Screening of crystals that contain phosphorus for a specified band gap

To determine which of 10 crystals that contain phosphorus has a band gap of 2.351 eV (tolerance 0.050 eV), successive G0W0@PBE calculations were performed in VASP, one candidate at a time. Structural relaxation had been performed separately, using PBEsol, before the properties were calculated.

The mean atomic mass, which is already known for every candidate, is listed below.

| candidate | structure | mean atomic mass (u) |
|---|---|---|
| LaAlP2 | P3m1 | 56.96 |
| Na4HgP2 | R-3m | 50.64 |
| Al4Sb3P | P-4m2 | 63.02 |
| Ga2In2AsP3 | R3m | 67.12 |
| Al2InP3 | I-4m2 | 43.62 |
| Na3P | P6_3/mmc | 24.99 |
| Al2Ga2As3P | Cm | 56.14 |
| Li3P | Fm-3m | 12.95 |
| Ga2InP3 | Cm | 57.86 |
| Al2InSbP2 | P3m1 | 58.75 |

Among crystals that contain phosphorus, earlier results show that a higher mean atomic mass generally goes with a smaller band gap. This trend guided the choice of candidates. The initial candidate was Al2InSbP2, whose band gap came out at 1.245 eV. To raise the value, a candidate with a lower mean atomic mass was selected. Li3P, with 12.95 u, gave 2.360 eV. As the value lies within the tolerance, this is the crystal sought, found after two runs.